## Finding a given ionisation energy among films that contain magnesium

Which of 11 films that contain magnesium has an ionisation energy of 6.1 eV within 0.1 eV? Candidates calculated in turn with r2SCAN using VASP. Mean nearest-neighbour distance for each candidate, from earlier calculations:

```
candidate,crystal structure,film,mean nearest-neighbour distance (Å)
Mg2Si(111),antifluorite,3.7 Å,2.69
MgHg2S3(11-20),P3m1,8.2 Å,2.45
MgCd2S3(010),Imm2,6.1 Å,2.46
MgPbS2(010),Pmmn,8.5 Å,2.65
MgZnSeS(11-20),P3m1,4.0 Å,2.34
Mg2Sn(111),antifluorite,15.6 Å,2.89
MgPb3S4(10-10),R-3m,5.8 Å,2.59
MgZn3Cd2S6(10-10),P31m,17.6 Å,2.36
MgCd2Te2Se(010),Cm,9.0 Å,2.65
MgInBr3(001),Pnma,15.1 Å,2.74
Mg2SeS(110),P4/mmm,8.0 Å,2.60
```

Previous results for films that contain magnesium: larger mean nearest-neighbour distance, mostly lower ionisation energy. Used to order the candidates.

Mg2Sn(111) first. Result 3.4 eV. Below target, so smaller mean nearest-neighbour distance next: MgHg2S3(11-20), mean nearest-neighbour distance 2.45 Å, gives 6.1 eV. This crystal fits. No further candidates checked.